The search looks for the pressure that brings the lattice parameter b of Ba2Sc4ZrHfO12 (Pm) to 8.241 Å within 0.010 Å, using MACE-MPA-0 calculations in MACE 0.3.16. Runs are possible only at 0, 4, 8 and 16 GPa.

At 0 GPa, the first calculation gives 8.317 Å. It is known that pressure usually shortens the lattice parameters. As the value so far is too high, 8 GPa is chosen next and yields 8.178 Å.

Drawing a straight line through the last two runs puts the target at about 4.4 GPa. The run at 4 GPa, nearest to it, gives 8.241 Å. That is close enough to 8.241 Å, and no further runs are made.